### The pressure needed for a chosen lattice parameter a in MgGaAgPt (F-43m)

For MgGaAgPt (F-43m), which pressure brings the lattice parameter a to 6.3152 Å, within 0.0060 Å? We calculate it with TPSS, using VASP 6.6.1. The settings we can actually compute are 0, 2, 4 and 8 GPa, and no others.

The first calculation is at 0 GPa, and it gives 6.3824 Å. So far the result is too high. The physics helps here: pressure usually shortens the lattice parameters. Following that, we run 2 GPa and obtain 6.3479 Å. Fit a straight line to the last two results and the target lands at roughly 3.9 GPa. At 4 GPa, the nearest setting, we get 6.3163 Å. The result matches 6.3152 Å within the tolerance, which ends the search after three runs.